At which strain along [1-100] under uniaxial stress does the band gap of SnS2 (R-3m) come to 0.97 eV, within 0.02 eV? This is answered with calculations using rVV10 in the unnamed code. The choice is limited to 0, +1.5, +3 and +4.5 %, because runs were possible only at these settings.

A first run at +3 % results in 0.77 eV. Because the value is too low and one run gives no direction, a second calculation is done at +1.5 %. The result is 0.88 eV.

A linear estimate from the last two runs puts the target at about +0.3 %, so the next run is at 0 %, the nearest setting available. It gives 0.98 eV. This is within the tolerance, so the search ended after three runs.